## Which of the crystals of three elements has the wanted effective hole mass

Which of these 11 crystals of three elements reaches an effective hole mass of 0.71 mₑ? A miss of up to 0.03 mₑ is allowed. We compute the effective hole mass of one candidate after another, using PBEsol+D3 in GPAW. Before these calculations, each crystal structure had been relaxed with PBEsol. We start from known values. Earlier calculations give the minimum direct gap listed here for each candidate.

```
candidate          minimum direct gap (eV)
Al3InP4 (P-4m2)                       1.46
SiGeO4 (P2_12_12)                     3.31
MgZn2Te3 (P3m1)                       1.31
Ga3AlN4 (Pm)                          2.48
Al7GaN8 (Cm)                          3.80
CaSi6N8 (Imm2)                        3.49
Al4As3P (Amm2)                        1.32
NaGaSe2 (I-42d)                       1.77
LiInSe2 (Pna2_1)                      1.65
MgGeN2 (R-3m)                         2.84
MgZn2S3 (P3m1)                        2.24
```

We use a rule from earlier results for crystals of three elements. A larger minimum direct gap usually comes with a larger effective hole mass. This guides the choice.

1. First up is SiGeO4, with a result of 0.98 mₑ.
2. The result is above the target. We move to MgGeN2, with a smaller minimum direct gap of 2.84 eV. Its result is 0.69 mₑ.

MgGeN2 meets the target with 0.69 mₑ. The search took two runs.